This memo describes a search for the strain along [010] under uniaxial stress at which Co5RuW2 (Amm2) has a volume per atom of 11.558 Å³, within 0.020 Å³. Each run is a calculation with PBEsol in VASP. Only the settings -3, -1.5, 0, +1.5 and +3 % can be used for the calculations.

The first run, at -3 %, gives 11.474 Å³. With the result too low, the choice of the next setting follows from the fact that stretching a crystal usually gives it more volume. Running 0 % gives 11.641 Å³.

From the last two runs, a linear estimate places the target near -1.5 %. The run at -1.5 %, the nearest available setting, gives 11.559 Å³. That is within the accepted range of the target, so the search finishes here.